Which of 14 crystals that contain cobalt has a Fermi velocity of 2.447 ×10⁵ m/s, within 0.100 ×10⁵ m/s? We calculate the Fermi velocity for one candidate at a time, using PBE in SIESTA 5.4.2. These results rest on structures relaxed with LDA, which is another method than the one used here. The mean atomic mass of every candidate is known beforehand and is shown below.

| candidate | structure | mean atomic mass (u) |
|---|---|---|
| CoNiC2 | P4/mmm | 35.41 |
| FeCoNiPt | P4mm | 92.14 |
| CoNiSiGe | P4mm | 54.59 |
| CoSi2 | fluorite | 38.37 |
| Mn2CoRu | Pmmm | 67.47 |
| TaCoNiSi | P4mm | 81.67 |
| CoNiSiSn | P4mm | 66.11 |
| CoNiB2 | P4/mmm | 34.81 |
| Al2CoNi | P4/mmm | 42.90 |
| Mn2FeCo | Pmmm | 56.16 |
| Mn2CoPd | Pmmm | 68.81 |
| Fe2CoNi | Pmmm | 57.33 |
| CoNiP2 | P4/mmm | 44.89 |
| MnCo2Si | Heusler | 50.22 |

In earlier results for crystals that contain cobalt, crystals with a higher mean atomic mass mostly show a lower Fermi velocity. The choice of candidate follows this trend.

1. We begin with MnCo2Si. Its Fermi velocity comes out as 5.373 ×10⁵ m/s.
2. We are above the target, so the next crystal should have a higher mean atomic mass. TaCoNiSi fits, with 81.67 u, and gives 2.417 ×10⁵ m/s.

This is within the tolerance of the target, so this crystal is the one we were looking for.